Locating the pressure that gives Ce2AlRuO6 (P4/mmm) a chosen density

For Ce2AlRuO6 (P4/mmm), the question is which pressure gives a density of 7.61 g/cm³, to within 0.02 g/cm³. It is answered with PBEsol calculations in VASP 6.6.1. Calculations are restricted to 0, 2.5, 5 and 10 GPa, with no values in between.

The first run, at 5 GPa, gives 7.70 g/cm³. With the result too high and given that pressure raises the density, the search moves to 2.5 GPa: 7.62 g/cm³. The result is close enough to the target, and no further runs are needed.